Sought is a crystal among 13 crystals of four elements whose longitudinal speed of sound lies within 0.100 km/s of 4.221 km/s. Calculations use PET-OMAD-S in UPET, one candidate after another.

From earlier calculations, the candidates have the mean nearest-neighbour distances shown in the table.

| candidate | structure | mean nearest-neighbour distance (Å) |
|---|---|---|
| Ta2V2CN3 | P-6m2 | 2.0964 |
| NaLaAl2As2 | Pm | 2.6765 |
| MgZnCd2Te4 | Pm | 2.7184 |
| Y3Sc2InSb6 | P3m1 | 2.9787 |
| ZrHf2CN2 | P3m1 | 2.2444 |
| Ti2Ta2NbC5 | Imm2 | 2.1745 |
| YScTa2O8 | P2 | 1.9630 |
| Al3InBAs5 | R3m | 2.3655 |
| Mg4Zn2Te3S3 | Cm | 2.4664 |
| Ga4SbAs2N | Pmm2 | 2.3217 |
| Ga6Sb2AsP3 | C2 | 2.4281 |
| CdCu2SnSe4 | Ama2 | 2.4292 |
| Ga3In2AuAs6 | P3m1 | 2.4903 |

Among crystals of four elements, a larger mean nearest-neighbour distance has mostly gone with a lower longitudinal speed of sound in earlier results, so the search uses this as a guide.

1. The first candidate is MgZnCd2Te4, with a longitudinal speed of sound of 3.384 km/s.
2. Too low. Next is Mg4Zn2Te3S3, chosen for its smaller mean nearest-neighbour distance of 2.4664 Å, and it gives 4.259 km/s.

That matches the target of 4.221 km/s, and the search stops after two runs.